We calculate the lattice parameter c of CoNiAsP (Pmm2) with PBEsol in VASP 6.6.1 at several values of the pressure until it equals 5.931 Å within 0.008 Å. Only the settings 0, 4, 8 and 16 GPa are available for runs.

The run at 8 GPa comes out at 5.893 Å.

The current value is too low. As pressure usually shortens the lattice parameters, 0 GPa is the setting to try next. It gives 5.975 Å.

A linear estimate puts the target at about 4.3 GPa, so 4 GPa is next and gives 5.932 Å.

The result is close enough to 5.931 Å, so the search is complete after three runs.